The question is which strain along [001] under uniaxial stress gives ZnCdHg2Te4 (P-42m) a volume per atom of 32.79 Å³, with a tolerance of 0.01 Å³. PBEsol calculations in VASP 6.6.1 settle it. Runs are restricted to 0, +1, +2 and +3 %, and the search is confined to these settings.

Starting at 0 %, the result is 32.74 Å³. It is known that stretching a crystal usually gives it more volume. Because the current value is too low, the next run used +2 % and obtained 32.88 Å³. A linear estimate puts the target at roughly +0.7 %, so the next run is at +1 %, the closest setting. It gives 32.81 Å³. The search ends without a match. The target of 32.79 Å³ lies between the results for 0 % and +1 %, which are adjacent settings, yet both miss the tolerance. Of the two, +1 % comes closest with 32.81 Å³. Linear interpolation puts the target near +0.7 %.